To find the share of Al replaced by Ga giving ScAlO3 (R32) a density of 4.77 g/cm³ (tolerance 0.05 g/cm³), a series of SevenNet-l3i5 calculations was carried out in SevenNet. Runs can be carried out at 0, 25, 50, 75 and 100 %, and nowhere in between.

Starting at 25 %, the result is 4.13 g/cm³. This lies below the target. To establish the direction, a second run is carried out at 75 %, which gives 4.66 g/cm³. This moved towards the target but fell short. A run further on, at 100 %, gives 4.90 g/cm³. No available setting reaches 4.77 g/cm³ within the tolerance. The adjacent settings 75 % and 100 % give results on either side of it. Setting 75 % is the closer, with 4.66 g/cm³, and a linear estimate between the two gives about 86 %.